The search covers 12 crystals of space group R-3m, and ends when a candidate with a density of 4.2 g/cm³, within 0.1 g/cm³, is found. Each r2SCAN+rVV10 calculation is done in the unnamed plane-wave code.

The mean atomic mass of each candidate is already known and is listed below.

```
candidate   mean atomic mass (u)
MgGa2Se4                    68.5
Sc2SnTe4                   102.7
TiNiSi4                     36.5
Sc2PbTe4                   115.4
Sc2GeTe4                    96.1
Pb2SeS                     131.4
CuPdSi4                     47.1
ZrFe6Ge4                    65.2
PbAs2Te2O2                  92.0
Bi2TeSe2                   140.7
Sn2TeSe                    111.0
MgSc2Se4                    61.4
```

Earlier results for crystals of space group R-3m show that those with a higher mean atomic mass mostly have a higher density, which guides the choice of candidate. First, CuPdSi4 is calculated: 5.1 g/cm³. Too high, so TiNiSi4 is chosen next for its lower mean atomic mass of 36.5 u. Its result is 4.2 g/cm³. That matches the target of 4.2 g/cm³, and the search stops after two runs.